Search for the biaxial strain in the (10-10) plane at which SrGaSiH (P3m1) reaches a set volume per atom

Aim: the biaxial strain in the (10-10) plane that brings the volume per atom of SrGaSiH (P3m1) to 19.47 Å³, within 0.07 Å³. Method: HSE06 in VASP. I can run the calculations only at the following settings: -2.4, -1.2, 0, +1.2 and +2.4 %.

I start at 0 %. The result is 18.78 Å³. The last run left the value too low. Given that stretching a crystal usually gives it more volume, the next setting should be +1.2 %. With it I get 19.14 Å³. A straight line through the last two runs reaches the target at about +2.3 %. The nearest available setting is +2.4 %, which gives 19.50 Å³. The result lies within the tolerance. I end the search after three runs.